Looking for the share of Y replaced by Sc that gives YNiBi (half-Heusler) a bulk modulus of 91.52 GPa (within 0.30 GPa). Using PBEsol in VASP 6.6.1. Settings are limited to 0, 25, 50, 75 and 100 %. Other values cannot be run.

Started at 0 %. Result: 90.66 GPa. The first run used the setting at one end of the range. Its value was too low. Only settings on one side are left, so 50 % is next. It gives 94.25 GPa. The target sits between 0 % and 50 %. So 25 % next. Value: 92.00 GPa. 0 % and 25 % are neighbours, and the target of 91.52 GPa falls between their results. Neither is close enough. The search ends without a match. Best is 25 %, at 92.00 GPa. Linear interpolation gives about 16 % for the target.